For BaPd5 (P6/mmm), the aim is to locate the shear strain between [11-20] and [1-100] at which the mean nearest-neighbour distance equals 2.717 Å within 0.002 Å. The runs below were done with LDA in VASP 6.6.1. For this question the available runs cover 0, +2.25, +4.5 and +6.75 % only.

Starting at +2.25 %, the calculation gives 2.730 Å. Since the result is too high and one run cannot indicate the direction, +4.5 % is tried next, with the result 2.722 Å. Taking a straight line through the previous two runs, the target falls at about +5.9 %, and the closest setting that can be used, +6.75 %, produces 2.711 Å. This search does not end in a match. The results for the neighbouring settings +4.5 % and +6.75 % lie on either side of the target of 2.717 Å, each outside the tolerance. The nearer is +4.5 % at 2.722 Å. By linear interpolation, the target corresponds to about +5.5 %.